Screening crystals of two elements for a target minimum direct gap

Question: which of 15 crystals of two elements has a minimum direct gap of 2.949 eV, within 0.400 eV? The minimum direct gap is calculated for one candidate at a time with G0W0@LDA in ABINIT. The crystal structures had been relaxed with rev-vdW-DF2 before these calculations.

Already available for all candidates is the mean atomic mass, shown below.

```
candidate          mean atomic mass (u)
GeS (R3m)                            52
BN (P6_3/mmc)                        12
SnSe2 (CdI2 type)                    92
BN (zinc blende)                     12
BN (NiAs type)                       12
GeO (Pmn2_1)                         44
BN (wurtzite)                        12
GeTe (wurtzite)                     100
HfSe2 (CdI2 type)                   112
GaN (P6_3/mmc)                       42
WSe2 (P6_3/mmc)                     114
PbS (rock salt)                     120
ZrSe2 (CdI2 type)                    83
BN (P-6m2)                           12
MoTe2 (P6_3/mmc)                    117
```

Among crystals of two elements, a higher mean atomic mass has mostly gone with a smaller minimum direct gap in earlier results, and the search uses this as a guide.

A first calculation for ZrSe2 returns 1.530 eV.

Since the result falls short, GeS is chosen for its lower mean atomic mass of 52 u. Result: 0.468 eV.

GeS goes against the rule of thumb, showing that mean atomic mass does not fully determine the result. Further candidates follow. Since the result falls short, BN (P6_3/mmc) is chosen for its lower mean atomic mass of 12 u. Result: 4.959 eV.

Drawing a straight line through the last two points places the target near a mean atomic mass of 30 u. GaN (42 u) is nearest among those left and gives 2.980 eV.

Target of 2.949 eV met. This crystal is the one the search was after.